The question is which of 9 crystals of space group Imm2 that contain arsenic has a minimum direct gap of 0.5 eV, within 0.1 eV. The minimum direct gap is calculated for one candidate at a time with SCAN in GPAW. Relaxation of the crystal structures had been done beforehand with PBE.

The following table gives the mean atomic mass of each candidate, which is already known.

| candidate | mean atomic mass (u) |
|---|---|
| AlGa2As3 | 65 |
| Al3As2P | 44 |
| AlGa2SbAs2 | 73 |
| Al2Ga3As5 | 64 |
| AlGa2As2P | 58 |
| Al2GaAs2P | 51 |
| Ga3AsP2 | 58 |
| Ga4InAs5 | 77 |
| Al2Ga3AsP4 | 46 |

Guiding the choice is a trend seen in earlier results for crystals of space group Imm2 that contain arsenic, where a higher mean atomic mass mostly goes with a smaller minimum direct gap.

The search opens with Al3As2P, which gives 1.9 eV.

This is too high, so a crystal with a higher mean atomic mass is next: AlGa2SbAs2, with 73 u. It gives 0.5 eV.

That value lies close enough to 0.5 eV, and this crystal ends the search after two runs.